**Screening crystals that contain sulfur for a target density of states near the Fermi level**

The question here is which of 9 crystals that contain sulfur has a density of states near the Fermi level of 0.336 states/eV per atom, to within 0.004 states/eV per atom. I calculated the density of states near the Fermi level of the candidates one after another with HISS, using the unnamed plane-wave code.

Earlier calculations provide the volume per atom for each of the candidates. These values are collected in the table below.

```
candidate        volume per atom (Å³)
NbS (NiAs type)                15.177
Sc3Sb2S (P-3m1)                22.434
HgS (rock salt)                20.646
Y3Sb2S (P-3m1)                 26.593
Ta2S5 (Cmmm)                   24.731
La3Sb2S (P-3m1)                31.549
Lu3Sb2S (P-3m1)                25.114
HfS (NiAs type)                16.736
TiS (NiAs type)                14.285
```

For crystals that contain sulfur, previous results indicate that the density of states near the Fermi level is mostly lower when the volume per atom is larger. This guided my selection.

I began with HgS and found a density of states near the Fermi level of 0.287 states/eV per atom. The result lies below the target, which calls for a smaller volume per atom. I took HfS, at 16.736 Å³, and its calculation gave 0.267 states/eV per atom. With HfS, the value went the wrong way, despite the rule of thumb. I conclude that the volume per atom is not all that counts, and I continued with the remaining candidates. Since the result is below the target, the next candidate was TiS, with a smaller volume per atom of 14.285 Å³. This gave 0.336 states/eV per atom. This matches the target of 0.336 states/eV per atom within the tolerance, so the search ended here after three runs.